Which of the crystals that contain caesium has the wanted minimum direct gap?

In this exercise we search among 8 crystals that contain caesium for one whose minimum direct gap is 5.5 eV within 0.1 eV. Each candidate is calculated in turn with PBE+D3(BJ) in Quantum ESPRESSO 7.5.

We start from what earlier calculations have already established, namely the mean nearest-neighbour distance of each candidate, given in the table that follows.

```
candidate          mean nearest-neighbour distance (Å)
Cs2HgTe (Heusler)                                 3.85
CsF (rock salt)                                   3.02
CsI (rock salt)                                   3.85
Cs2HgSe (Heusler)                                 3.70
CsBr (rock salt)                                  3.63
Cs3Bi (Fm-3m)                                     4.01
CsBr (CsCl type)                                  3.72
CsCl (rock salt)                                  3.48
```

For crystals that contain caesium, earlier results indicate that mean nearest-neighbour distance and minimum direct gap mostly run against each other. A larger mean nearest-neighbour distance tends to mean a smaller value of minimum direct gap, and we let this steer the search.

For Cs2HgTe, our first candidate, the result is 2.0 eV.

This is too low, so we turn to a crystal with a smaller mean nearest-neighbour distance: CsCl, whose mean nearest-neighbour distance is 3.48 Å. It gives 5.0 eV.

That falls short, so we pick a candidate with a smaller mean nearest-neighbour distance, namely CsF (3.02 Å), which yields 5.8 eV.

Having completed three runs, we can state the outcome of the exercise. The rule of the search, read against the results obtained, requires a mean nearest-neighbour distance between 3.02 Å and 3.48 Å if the crystal is to reach 5.5 eV. Since none of the remaining candidates has a mean nearest-neighbour distance in that range, the search stops here without a match, the nearest result being 5.8 eV for CsF.